The task is to find, among 11 crystals of space group Cmc2_1, one with a transverse speed of sound of 1.48 km/s, within 0.10 km/s. Candidates are calculated one after another with PET-OMAD-S in UPET. For all candidates, the mean atomic mass is known in advance:

```
candidate  mean atomic mass (u)
Cu2SiO3                      34
Li2SiO3                      15
Si2Ge3Sn                     65
Si2As2O                      44
Si2N2O                       20
Si2SnC3                      35
CdHg2SeS2                   109
WMo2N3                       70
Si2P2O                       27
ZrHf2AlN                     98
Al2O3                        20
```

Earlier results for crystals of space group Cmc2_1 show that those with a higher mean atomic mass mostly have a lower transverse speed of sound, and we use this to guide the choice. Starting with Si2As2O, we obtain 2.99 km/s. Since the result is above the target, the next candidate should have a higher mean atomic mass. We choose WMo2N3 (70 u), which gives 4.18 km/s. Contrary to the rule of thumb, WMo2N3 takes us away from the target. More than the mean atomic mass is at play, so the search continues. Because the last result is too high, the next choice is CdHg2SeS2, a crystal with a higher mean atomic mass (109 u). It gives 1.44 km/s. This matches the target of 1.48 km/s within the tolerance, so this crystal is the one we were looking for, found after three runs.